Finding the biaxial strain in the (0001) plane at which GaSe (R3m) has the desired density

At what biaxial strain in the (0001) plane does the density of GaSe (R3m) reach 4.967 g/cm³, within 0.009 g/cm³? This is determined by calculations with PBE+D3(BJ) in GPAW 26.7.0. The runs are restricted to the settings 0, +1, +2 and +3 %. Intermediate values cannot be computed.

A first run is made at 0 %. It gives 5.032 g/cm³. The value obtained is too high. Physically, stretching a crystal usually lowers its density. The search accordingly proceeds to +2 %, with a result of 4.904 g/cm³. A linear estimate through the two latest runs gives about +1.0 %. The run at the nearest setting, +1 %, yields 4.966 g/cm³. This is within the tolerance, and the search ends here.

For reference, the runs are collected in the following table in the order carried out.

```
strain (%)  density (g/cm³)
0                     5.032
2                     4.904
1                     4.966
```